## Search over strain along [100] under uniaxial stress for the density of AlGaIn2SbAs3 (Cm)

Calculations with LDA in CP2K were used to find the strain along [100] under uniaxial stress at which the density of AlGaIn2SbAs3 (Cm) came to 5.34 g/cm³, to within 0.01 g/cm³. Runs were available for -4.5, -3, -1.5 and 0 %, and only for these.

Starting at -3 %, the calculation returned 5.38 g/cm³. 0 % was run next and gave 5.30 g/cm³. It lay on the side indicated by physics, since stretching a crystal usually lowers its density and the value so far had been too high. A straight line through the last two runs reached the target at about -1.5 %. The nearest available setting was -1.5 %, which gave 5.34 g/cm³. With this the target of 5.34 g/cm³ was met within the tolerance, and the search stopped.

Every run mentioned above appears in the table that follows, ordered as it was carried out.

```
strain (%),density (g/cm³)
-3,5.38
0,5.30
-1.5,5.34
```